**Search among crystals that contain zirconium for a given volume per atom**

Target: a volume per atom of 15.78 Å³, within 0.20 Å³, among 12 crystals that contain zirconium. Calculations run one candidate at a time, with PBEsol in GPAW 26.7.0.

The mean atomic mass is already known for every candidate and is listed below.

| candidate | structure | mean atomic mass (u) |
|---|---|---|
| Zr6ZnCu | Pm-3 | 84.5 |
| Zr6ZnPd | Pm-3 | 89.9 |
| Zr3Cu | Cu3Au type | 84.3 |
| NaZr2BiO6 | P4/mmm | 51.0 |
| ZrHfAl2Ni2 | P-62m | 73.5 |
| Zr2N | rutile | 65.5 |
| ZrSi4Ge2C3 | P3m1 | 38.5 |
| ZrTi9Ge6 | Amm2 | 59.9 |
| Zr2HfSiO8 | C2/m | 43.1 |
| BaCaZr2O6 | Amm2 | 45.6 |
| ZrPtSi | P4_222 | 104.8 |
| Zr2Co2SbAs | R3m | 82.8 |

Earlier results for crystals that contain zirconium show that those with a higher mean atomic mass mostly have a larger volume per atom. This guides the choice. Starting with Zr6ZnCu: 19.55 Å³. Since the value is too high, NaZr2BiO6 is tried next for its lower mean atomic mass of 51.0 u. It gives 13.66 Å³. A straight line through the last two results puts the target at a mean atomic mass of about 63.1 u. Of those left, Zr2N comes nearest (65.5 u) and gives 15.66 Å³. This is the crystal sought, and the search ends.